### Selecting one of the crystals that contain oxygen by its density

This section searches 9 crystals that contain oxygen for a density of 6.7 g/cm³, with a tolerance of 0.2 g/cm³. The density is calculated for each candidate in turn, with PBEsol in VASP. The mean atomic mass of each candidate is already known and is listed below:

```
candidate            mean atomic mass (u)
BaSrWMoO6 (P4/mmm)                  60.07
Na2InH4IO4 (P4/nmm)                 29.64
Zr2NbSnO8 (P-4m2)                   43.50
SnPbOF2 (Pmmn)                      75.98
YScSi2O7 (C2)                       27.46
NbVO5 (Cm)                          31.98
AlGaIn2O6 (R-3)                     42.23
Ba2ZnWO6 (Fm-3m)                    61.99
SrCaHf2O6 (Pmm2)                    58.07
```

Earlier results for crystals that contain oxygen show that those with a higher mean atomic mass mostly have a higher density. This guides the choice of the next candidate. First, NbVO5 is calculated. Its density is 4.1 g/cm³. Since the value is too low, the search turns to a higher mean atomic mass, choosing SrCaHf2O6 (58.07 u). It gives 7.0 g/cm³. Since the value is too high, the search turns to a lower mean atomic mass, choosing Zr2NbSnO8 (43.50 u). It gives 6.5 g/cm³. That matches the target of 6.7 g/cm³, and the search stops with this crystal.